### The lattice parameter c of TiNbMo4 (P2/m) as a function of pressure

For TiNbMo4 (P2/m), we need the pressure at which its lattice parameter c comes to 7.6258 Å within 0.0030 Å. We find it with PET-OMAD-S runs in UPET. Any run has to use one of 0, 1.5, 3 and 6 GPa.

First, at 0 GPa: 7.6597 Å.
The value so far is too high. Since pressure usually shortens the lattice parameters, the next run uses 3 GPa, which gives 7.6265 Å.
That is close enough to the target of 7.6258 Å, and the search stops here.